### MgZnCdO3 (Cmc2_1): adjusting biaxial strain in the (001) plane to obtain a required strain normal to the plane

For MgZnCdO3 (Cmc2_1), the question is which biaxial strain in the (001) plane yields a strain normal to the plane of 3.87 %, within 0.50 %. The answer is sought through MACE-MPA-0+D3(BJ) calculations performed with MACE 0.3.16. Results can be obtained at -3, -1.5, +1.5 and +3 %. Intermediate or additional settings are not available.

The run at +1.5 % returns -2.48 %. At this stage the result is too low. It is known that a crystal that is stretched in a plane usually gets thinner across it. The search therefore moves to -1.5 %, where the value is 2.05 %. A linear estimate from the last two results places the target near -2.7 %. At -3 %, the closest setting available, the value is 3.89 %. This meets the target within the tolerance. The search concludes after three runs.